### ZnPd (P4/mmm): transverse strain controlled by strain along [100] under uniaxial stress

Question: at which strain along [100] under uniaxial stress does the transverse strain of ZnPd (P4/mmm) reach −0.71 %, within 0.07 %? Calculations with PW91 in SIESTA answer it. Only the settings -2, -1, +1 and +2 % are available for runs.

The search starts at +1 %, which gives −0.43 %. The result so far is too high. As a crystal that is stretched in one direction usually shrinks across it, the search moves to +2 %, which yields −0.75 %. The result is close enough to −0.71 %, and the search is complete after two runs. Interpolating between the runs gives about +1.88 % for exactly −0.71 %.